For AlGa5Sb6 (C222), we search for the share of Sb replaced by As that brings the lattice parameter a to 5.746 Å, within 0.020 Å. Each run uses PBE in VASP. Only the settings 0, 33.3, 66.7, 83.3 and 100 % are available for a run, and the search stays within them.

The search begins at 66.7 %, which gives 5.909 Å. The value is too high, but one run cannot tell us the direction. So we try 100 % and obtain 5.745 Å. With this value inside the tolerance, no further run is needed.